# Biaxial strain in the (010) plane as a handle on the volume per atom of Ni2Ge (Pnma)

So, for Ni2Ge (Pnma), we're looking for the biaxial strain in the (010) plane where the volume per atom comes out at 11.87 Å³, within 0.01 Å³. Each run is a CHGNet 0.3.0 calculation in the chgnet package. Our options for the calculation are -1.5, -0.75, 0, +0.75 and +1.5 %. Any answer has to be one of these.

At 0 %, the first calculation comes out at 11.92 Å³.

So far the result is too high. We know that stretching a crystal usually gives it more volume. That points us to -0.75 %, which comes out at 11.87 Å³. That is within the tolerance, so we stop.